**Determination of the strain along a shortest lattice vector under uniaxial stress at which GeS (single layer) attains a target electron affinity**

It was to be determined at which strain along a shortest lattice vector under uniaxial stress the electron affinity of GeS (single layer) comes to 3.39 eV within 0.01 eV. Calculations were performed with GPAW at the PBE level. Runs are available at -1.5, -0.75, 0, +0.75 and +1.5 % only.

A first calculation was made at 0 %, yielding 3.34 eV. With the value below the target and only one run available, a second point was required. At +1.5 %, 3.29 eV was obtained.

Drawing a straight line through the last two points yields about -1.50 % for the target. The next run was therefore performed at -1.5 %, giving 3.39 eV. This lies within the tolerance, and the search is ended.

The following table lists every run in the sequence in which it was carried out.

| strain (%) | electron affinity (eV) |
|---|---|
| 0 | 3.34 |
| 1.5 | 3.29 |
| -1.5 | 3.39 |